## Searching elemental crystals for a wanted Fermi velocity

Which of 13 elemental crystals has a Fermi velocity of 6.7 ×10⁵ m/s, within 0.5 ×10⁵ m/s? The Fermi velocity is calculated with RPBE in Quantum ESPRESSO, one candidate at a time.

For each candidate, the mean nearest-neighbour distance was obtained in earlier calculations. The values are collected here.

| candidate | structure | mean nearest-neighbour distance (Å) |
|---|---|---|
| Cu | fcc | 2.5964 |
| Fe | bcc | 2.4835 |
| Co | fcc | 2.5143 |
| Sb | Pm-3m | 3.1263 |
| W | hcp | 2.7853 |
| Ag | fcc | 2.9766 |
| As | Pm-3m | 2.7508 |
| Li | bcc | 3.0126 |
| Al | fcc | 2.8705 |
| V | hcp | 2.6360 |
| Mo | bcc | 2.7473 |
| Nb | bcc | 2.8829 |
| Ta | hcp | 2.9203 |

The choice is guided by earlier results for elemental crystals, where a higher Fermi velocity is mostly found together with a larger mean nearest-neighbour distance.

First, Ag is calculated, giving 13.8 ×10⁵ m/s. That is too high, so the next candidate should have a smaller mean nearest-neighbour distance: Mo, with 2.7473 Å. It gives 7.7 ×10⁵ m/s. Since the result is too high, we pick a crystal with a smaller mean nearest-neighbour distance, namely V (2.6360 Å), and get 3.0 ×10⁵ m/s. No untried candidate has a mean nearest-neighbour distance between 2.6360 Å and 2.7473 Å, which is where the results so far and the search rule place the wanted crystal. With that, the search is over after three runs. The nearest value came from Mo: 7.7 ×10⁵ m/s.